For Sn (diamond), we search for the strain along [001] under uniaxial stress that yields a uniaxial stress of -0.53 GPa within 0.06 GPa, running PBE calculations in VASP. Runs are available at -1.6, -0.8, +0.8 and +1.6 % and at no other settings.

A first run at +1.6 % returns 0.57 GPa. The value so far is too high. Since more stretching needs more tensile stress, the search moves to +0.8 %, which gives 0.28 GPa.

The two most recent runs define a straight line that meets the target at about -1.43 %. The run at -1.6 %, the nearest available setting, gives -0.56 GPa. This meets the target of -0.53 GPa within the tolerance, so no further runs are needed.